For HfTiV2N4 (Pmm2), the strain along [001] under uniaxial stress that gives a volume per atom of 9.76 Å³, within 0.01 Å³, is sought here with r2SCAN in VASP. Calculations can be carried out only at the following settings: -1.6, -0.8, 0, +0.8 and +1.6 %.

Starting at 0 %, the result is 9.71 Å³. At this stage the value is too low. Given that stretching a crystal usually gives it more volume, +1.6 % is the setting to try next, and it gives 9.80 Å³. Using a straight line through the last two runs, the estimate is about +0.89 %. The nearest setting, +0.8 %, yields 9.75 Å³. Here the result falls within the tolerance, which concludes the search.